Which of 10 crystals that contain indium has a maximum zone-centre phonon frequency without LO shift of 321.7 cm⁻¹, within 10.0 cm⁻¹? The maximum zone-centre phonon frequency without LO shift is calculated with PBEsol in VASP, one candidate at a time. Previous calculations provide the mean nearest-neighbour distance for all candidates:

<table>
<tr><th>candidate</th><th>mean nearest-neighbour distance (Å)</th></tr>
<tr><td>ZrInFeCo (F-43m)</td><td>2.672</td></tr>
<tr><td>Al4InSb5 (R3m)</td><td>2.681</td></tr>
<tr><td>In2CS (R3m)</td><td>2.269</td></tr>
<tr><td>In4SbAs3 (I-42m)</td><td>2.661</td></tr>
<tr><td>ScInS3 (P6_3/mmc)</td><td>2.524</td></tr>
<tr><td>In8As5P3 (Amm2)</td><td>2.583</td></tr>
<tr><td>LuGaIn2 (P4/mmm)</td><td>3.090</td></tr>
<tr><td>VInO4 (P2/c)</td><td>1.838</td></tr>
<tr><td>InF3 (R-3c)</td><td>2.084</td></tr>
<tr><td>GaIn3AsN3 (P3m1)</td><td>2.186</td></tr>
</table>

Earlier results for crystals that contain indium show that those with a larger mean nearest-neighbour distance mostly have a lower maximum zone-centre phonon frequency without LO shift. This guides the choice of the next candidate.

For a start, VInO4 is taken. Its maximum zone-centre phonon frequency without LO shift is 805.2 cm⁻¹. Too high. The search moves to a larger mean nearest-neighbour distance and takes Al4InSb5 (2.681 Å). Its result is 322.9 cm⁻¹. This is the crystal the search was aiming for.